How to search crystals of space group R-3c for a target band gap

Which of these 11 crystals of space group R-3c has a band gap of 2.01 eV, to within 0.20 eV? To find out, we calculate the band gap for one candidate at a time, using AM05 in SIESTA.

Before we begin, it helps to look at the volume per atom of each candidate. The values come from earlier calculations and are shown below.

```
candidate  volume per atom (Å³)
Pd2PtBi3                  22.52
CaNbO3                    12.31
Al2O3                      8.63
La2O3                     17.36
LuBO3                     11.26
YAlO3                     10.14
In2O3                     13.09
Y2Se3                     28.31
InF3                      14.20
ScBO3                      9.94
In2Se3                    26.28
```

Earlier results for crystals of space group R-3c show that those with a larger volume per atom mostly have a smaller band gap. We can use this to guide our choice among the candidates.

The first candidate is YAlO3. Its band gap comes out as 5.02 eV.

Since the value exceeds the target, the next candidate should have a larger volume per atom. The calculation for La2O3, whose volume per atom is 17.36 Å³, gives 3.82 eV.

From a straight line through the two most recent results, we aim for a volume per atom of about 28.25 Å³. The nearest candidate left is Y2Se3, at 28.31 Å³, and the calculation gives 1.96 eV.

This lies close enough to 2.01 eV, so the search ends with this crystal after three runs.